Here I look among 15 films with (11-20) faces for one with a surface energy of 2.269 J/m² within 0.100 J/m², calculating each candidate in turn with MACE-MPA-0 in MACE 0.3.16. From earlier calculations, the candidates have the following mean nearest-neighbour distances.

```
candidate        crystal structure    film  mean nearest-neighbour distance (Å)
ZrTaC2(11-20)                 R-3m   6.4 Å                                2.134
Cr2SbAs(11-20)               P-6m2   3.8 Å                                2.511
Mg3ZnS4(11-20)               P-6m2   6.3 Å                                2.402
TiNbAlC(11-20)               P-6m2   6.2 Å                                2.240
HfTiN2(11-20)                P-6m2   6.1 Å                                2.059
SnPbTeS(11-20)                 R3m   6.6 Å                                2.775
AgSbTeSe(11-20)               P3m1   8.5 Å                                2.718
TaNbCN(11-20)                 P3m1   7.4 Å                                2.143
GaInSb2(11-20)                 R3m  11.4 Å                                2.713
IrRu(11-20)                WC type   9.6 Å                                2.637
HfTiCN(11-20)                 R-3m   6.3 Å                                2.046
MgTe(11-20)               wurtzite  20.5 Å                                2.789
Sc2O3(11-20)                   R-3   5.4 Å                                2.025
AlGaPN(11-20)                 P3m1   7.0 Å                                1.983
InP(11-20)                wurtzite   8.4 Å                                2.537
```

In earlier results for films with (11-20) faces, the surface energy is mostly lower when the mean nearest-neighbour distance is larger. This tells me which candidate to try. My first choice is MgTe(11-20), which gives 0.294 J/m². To bring the value up I need a smaller mean nearest-neighbour distance, so I calculate TiNbAlC(11-20) (2.240 Å) and find 2.338 J/m². This is the crystal I was looking for, found after two runs.